## Selecting from crystals of space group C2/m that contain arsenic by mean nearest-neighbour distance

Which of 12 crystals of space group C2/m that contain arsenic has a mean nearest-neighbour distance of 2.0895 Å, within 0.0300 Å? The mean nearest-neighbour distance is calculated with SevenNet-0 in SevenNet 0.13.0, one candidate at a time.

Each candidate's mean atomic mass is known beforehand, as listed below.

| candidate | mean atomic mass (u) |
|---|---|
| Al5GaAs6 | 54.51 |
| SrCaNi4As4 | 66.22 |
| AlBAs2 | 46.91 |
| Bi4AsIO4 | 110.17 |
| Mg2As2O7 | 28.22 |
| KSrFe4As4 | 64.98 |
| As4N3F3 | 39.87 |
| Ti5SnAs6 | 67.30 |
| Bi4AsTe4I | 154.81 |
| Cd2As2O7 | 44.24 |
| VCr2As2I2 | 79.80 |
| SrCaPd4As4 | 85.31 |

Earlier results for crystals of space group C2/m that contain arsenic show that those with a higher mean atomic mass mostly have a larger mean nearest-neighbour distance. This guides the choice here. The first candidate is VCr2As2I2. Its mean nearest-neighbour distance comes out at 2.5030 Å. Above the target. A lower mean atomic mass is tried with Cd2As2O7 (44.24 u), which gives 1.8161 Å. On a straight line through the last two points, the target lies near a mean atomic mass of 58.39 u. Al5GaAs6 (54.51 u) is nearest and yields 2.6469 Å. Joining the last two results by a straight line points to a mean atomic mass of about 47.62 u. Among the rest, AlBAs2, at 46.91 u, is closest. Its result is 2.0875 Å. The match to 2.0895 Å identifies this crystal as the one sought. Four runs were made in all.